Finding the strain along [001] under uniaxial stress that gives Sb2Te3 (Pnma) a set volume per atom

The question is which strain along [001] under uniaxial stress brings the volume per atom of Sb2Te3 (Pnma) to 31.843 Å³, within 0.020 Å³. Each run uses PBE+D3(BJ) in VASP. The search is limited to runs at -2.4, -1.2, 0, +1.2 and +2.4 %.

The search starts at -1.2 % and gets 31.582 Å³. The value so far is too low. Since stretching a crystal usually gives it more volume, the next run uses +1.2 %, which gives 31.732 Å³. On a straight line through the last two points, the target lies at about +3.0 %. A run at the nearest setting, +2.4 %, gives 31.836 Å³. This is within tolerance of the target, 31.843 Å³, and the search ends after three runs.